# Matching a set bulk modulus within crystals that contain nitrogen

Among 8 crystals that contain nitrogen, the search looks for a bulk modulus of 81.8 GPa, within 7.0 GPa. Each candidate receives its own calculation with PET-OMAD-S in UPET 0.3.1. For each candidate, the formation energy is already known from earlier calculations:

| candidate | formation energy (eV/atom) |
|---|---|
| Y6ScAlN8 (P2/m) | −1.737 |
| Ge3Sn3N8 (C2) | 0.053 |
| HfTi4CN4 (R3m) | −1.762 |
| Nb4C4N (Cm) | −0.314 |
| TaNbCN (P31m) | −0.851 |
| InAlN2 (R3m) | −0.641 |
| HfTiMoN3 (P3m1) | −1.375 |
| In5As3N2 (R3m) | 0.093 |

Among crystals that contain nitrogen, a higher formation energy mostly goes with a lower bulk modulus, according to earlier results. The search uses this to choose candidates. A calculation for InAlN2, the first candidate, gives a bulk modulus of 158.6 GPa. The result exceeds the target. The search moves to a higher formation energy and takes Ge3Sn3N8 (0.053 eV/atom), which gives 79.9 GPa. This matches the target of 81.8 GPa, and the search ends after two runs.